# Determination of the biaxial strain in the (11-20) plane at which W3MoO12 (R-3) attains a specified band gap

The biaxial strain in the (11-20) plane at which the band gap of W3MoO12 (R-3) reaches 0.424 eV, within 0.005 eV, is sought. It is determined by calculations with PBE in GPAW. No settings other than -1, 0, +1 and +2 % are available for runs.

The first run, at 0 %, gives 0.383 eV. Too low a value is obtained, and with one run alone the direction cannot be judged. A second run at +2 % gives 0.330 eV. A linear estimate from the last two results places the target near −1.5 %. The closest setting available is −1 %, which yields 0.422 eV. With this result inside the tolerance, the search is complete after three runs.

The following table lists every run mentioned in the preceding text, in the sequence in which the runs were made.

| strain (%) | band gap (eV) |
|---|---|
| 0 | 0.383 |
| 2 | 0.330 |
| −1 | 0.422 |